### NaCNO (R3m): reaching a target lattice parameter a by varying the share of Na replaced by Li

Target: a lattice parameter a of 6.20 Å for NaCNO (R3m), within 0.03 Å. The share of Na replaced by Li is varied. Runs use PBE in Quantum ESPRESSO. Runs are available only at 0, 33.3, 66.7 and 100 %.

First run: 0 %, giving 6.40 Å. The first run used the setting at the end of the range, and its value was too high. Only settings on one side remain. The next run uses 66.7 % and gives 6.07 Å. The last two runs, joined by a straight line, point to about 40 %. The closest available setting is 33.3 %, which gives 6.22 Å. This meets the target of 6.20 Å. No further runs.